Controlling the minimum direct gap of YBiSeO2 (Cmcm) by biaxial strain in the (100) plane

For YBiSeO2 (Cmcm), we seek the biaxial strain in the (100) plane at which the minimum direct gap comes to 2.742 eV within 0.010 eV, using mBJ calculations in VASP. Before these calculations, the geometries were relaxed with HSE06. Calculations are available only at -1.2, 0, +1.2 and +2.4 %, so the answer must be chosen from these settings.

The search begins at 0 % with a value of 2.717 eV.

The value is too low so far, and the direction of change is not yet known, so +1.2 % is tried next. The result is 2.646 eV.

The last step went the wrong way, so the next run is on the other side, at −1.2 %. It gives 2.747 eV.

With this result inside the tolerance, the search stops.